This section records a search for the biaxial strain in the (010) plane at which the minimum direct gap of BN (Fmm2) equals 5.797 eV to within 0.020 eV. All runs used HSE06@PBE in GPAW 26.7.0. Before the calculations, the crystal structures had been relaxed with rev-vdW-DF2. Only the settings -3, -1.5, 0, +1.5 and +3 % are open to calculation here.

The first run, at 0 %, gives 5.916 eV.

The value is too high. With a single run the direction is not yet clear, so I tried +1.5 % next, which gives 5.799 eV. That result lies close enough to the target of 5.797 eV, and the search stops after two runs.